We look for the pressure at which RbGaCuAs2 (P-4m2) has a mean nearest-neighbour distance of 2.586 Å, within 0.004 Å. The runs use LDA in GPAW 26.7.0. The available settings are 0, 2, 4, 6 and 8 GPa. No other settings can be run.

We start at 0 GPa. The result is 2.638 Å.

So far the result is too high. We know that pressure usually brings the atoms closer together. This points to 4 GPa, which gives 2.586 Å. This lies within the tolerance of the target. The search took two runs.